Among 12 crystals of space group P6_3mc, the search is for a crystal with a minimum optical phonon frequency of 23 cm⁻¹, within 2 cm⁻¹, and the candidates are taken one by one and calculated with PET-OMat-S using UPET. As a starting point, the table below collects the bulk modulus of each candidate, as obtained in earlier calculations.

| candidate | bulk modulus (GPa) |
|---|---|
| AlGaInN3 | 152.9 |
| Ga2InSb3 | 40.1 |
| HfTiSbP | 115.4 |
| In5C3N | 93.7 |
| AlGaInSb3 | 42.5 |
| AlGaInAs3 | 57.2 |
| ZnBeS2 | 77.9 |
| TaNbCN | 289.6 |
| AlGaInP3 | 70.2 |
| CaAuSb | 45.5 |
| NbCrAlC | 155.4 |
| VInC2 | 132.1 |

The choice of candidates is guided by earlier results for crystals of space group P6_3mc, in which the minimum optical phonon frequency is mostly higher where the bulk modulus is higher.

The first crystal calculated is NbCrAlC, which gives 86 cm⁻¹.

Because the value exceeds the target, Ga2InSb3 is tried next, since its bulk modulus of 40.1 GPa is lower. It returns 24 cm⁻¹.

This crystal thus meets the target of 23 cm⁻¹, which concludes the search.